Finding the share of Sb replaced by P that gives Al5In2Sb6As (Cm) the wanted effective electron mass

We looked for the share of Sb replaced by P at which the effective electron mass of Al5In2Sb6As (Cm) comes to 0.11 mₑ, give or take 0.01 mₑ. All runs were done with LDA in CP2K 2026.2. For the structures, we relied on a prior relaxation with PBEsol. Keep in mind that results exist only at 0, 33.3, 50 and 83.3 %.

A first calculation at 83.3 % comes out at 0.34 mₑ. An extreme setting was tried first. The value there is too high. Only one direction is left open. Setting 33.3 % is run next. It yields 0.09 mₑ. Somewhere between 33.3 % and 83.3 % the target is reached. A run at 50 %, in that range, gives 0.11 mₑ. This is close enough to the target of 0.11 mₑ, and the search ends after three runs.

Here are all the runs described above, in the order they were made.

| share replaced (%) | electron mass (mₑ) |
|---|---|
| 83.3 | 0.34 |
| 33.3 | 0.09 |
| 50 | 0.11 |